# Finding the biaxial strain in the (001) plane that gives AlGaIn2As3P (Cm) a chosen band gap

This part searches for a value of the biaxial strain in the (001) plane that brings the band gap of AlGaIn2As3P (Cm) to 0.42 eV. Results within 0.01 eV count as a match. The method is PBEsol, and the program is VASP. Runs are possible only at the following settings: -1.2, 0, +1.2 and +2.4 %.

The first calculation is at 0 %. The result is 0.45 eV. The result is above the target. With only one run, the direction is not yet known. A second run at -1.2 % gives 0.48 eV. A straight line through the last two runs reaches the target at about +1.2 %. The nearest available setting is +1.2 %. It gives 0.42 eV. This result is within the tolerance of the target. The search ends here.